# Which strain along [111] under uniaxial stress gives NaCl (rock salt) the wanted mean nearest-neighbour distance

I looked for the strain along [111] under uniaxial stress that brings the mean nearest-neighbour distance of NaCl (rock salt) to 2.7991 Å, within 0.0010 Å, using PBEsol in Quantum ESPRESSO and trying one setting after another. The settings open to us are -3, -1.5, 0, +1.5 and +3 %, and no other values can be run.

The first run, at -3 %, gave 2.7895 Å. The value so far was too low, and since stretching a crystal usually moves its atoms apart, the next setting had to lie on the side that corrects this. I chose 0 %, which gave 2.7993 Å. This run, at 0 %, gave 2.7993 Å, which is close enough to 2.7991 Å, and so two runs were enough.